The search concerned Si3Ge (P3m1): at which biaxial strain in the (10-10) plane would its maximum zone-centre phonon frequency without LO shift be 437.11 cm⁻¹, within 1.00 cm⁻¹? It was carried out with GFN1-xTB in tblite 0.8.0. Only the settings -1, 0, +1 and +2 % were open to calculation.

The first run, at 0 %, gave 444.78 cm⁻¹. As the result lay above the target and the direction was not yet known, a second run was made at -1 %. This gave 455.73 cm⁻¹. A straight line through the two most recent runs met the target at roughly +0.7 %. Since +1 % was the nearest available setting, it was taken next. It gave 437.11 cm⁻¹. With this value inside the tolerance, the search was complete after three runs.

All calculations mentioned in this section appear below, listed in the sequence in which they were run.

```json
[
  {"strain (%)": 0, "max. phonon at Γ, no LO shift (cm⁻¹)": 444.78},
  {"strain (%)": -1, "max. phonon at Γ, no LO shift (cm⁻¹)": 455.73},
  {"strain (%)": 1, "max. phonon at Γ, no LO shift (cm⁻¹)": 437.11}
]
```